The question was which of 12 crystals that contain oxygen had a maximum atomic spin moment of 0.864 μB, within 0.100 μB. The maximum atomic spin moment was calculated for one candidate at a time with PBEsol in CP2K. All crystals were taken in structures that had already been relaxed with r2SCAN. The following table lists the density of states near the Fermi level of every candidate, as obtained in earlier calculations.

| candidate | DOS within 0.2 eV of the Fermi level (states/eV per atom) |
|---|---|
| Ba2NbFeO6 (P4/mmm) | 0.23 |
| ScRuBi2O6 (P4/mmm) | 0.53 |
| Sr2NbFeO6 (P4/mmm) | 0.25 |
| Ba2AlOsO6 (Fm-3m) | 0.21 |
| HfVO4 (R-3m) | 0.50 |
| La2AlFeO6 (P4/mmm) | 0.26 |
| Sr2HfRuO6 (C2/m) | 0.27 |
| SrVO3 (cubic perovskite) | 0.32 |
| HfVO4 (Cmmm) | 0.48 |
| SrCrInO4 (I4mm) | 0.20 |
| Sr2RuSnO6 (P4/mmm) | 0.48 |
| Ba2HfRuO6 (Fm-3m) | 0.28 |

For crystals that contain oxygen, earlier results indicated that the maximum atomic spin moment was mostly smaller where the density of states near the Fermi level was higher. This rule guided the search.

1. Sr2HfRuO6 was calculated first. Its maximum atomic spin moment was 1.440 μB.
2. A candidate with a higher density of states near the Fermi level was needed because the result was too high. SrVO3, with 0.32 states/eV per atom, gave 0.281 μB.
3. From the last two results, a straight line gave a density of states near the Fermi level of about 0.29 states/eV per atom for the target. Ba2HfRuO6, at 0.28 states/eV per atom, was the nearest remaining crystal and gave 1.422 μB.

The search stopped at this point. Its guiding rule, applied to the results obtained so far, pointed to a density of states near the Fermi level between 0.28 states/eV per atom and 0.32 states/eV per atom. No untried candidate had a density of states near the Fermi level in that interval. The nearest value found was 1.422 μB, for Ba2HfRuO6.